**Tuning the volume per atom of Li2S (antifluorite) through the biaxial strain in the (001) plane**

The aim of this part of the work was to locate the biaxial strain in the (001) plane for which the volume per atom of Li2S (antifluorite) equals 15.549 Å³ within a tolerance of 0.050 Å³. The calculations were carried out with PBEsol in VASP 6.6.1. Since runs are possible only at -2, -1, 0, +1 and +2 %, the answer is restricted to these values.

Starting at 0 %, we obtain 15.068 Å³. It is known that stretching a crystal usually gives it more volume. As the current result was too low, this pointed to +1 % as the next setting, and the run there gave 15.299 Å³. Drawing a straight line through the last two points suggests that the target is reached at roughly +2.1 %. At the nearest available setting, +2 %, the calculation yields 15.533 Å³. This value lies within the tolerance, so the search was complete after three runs.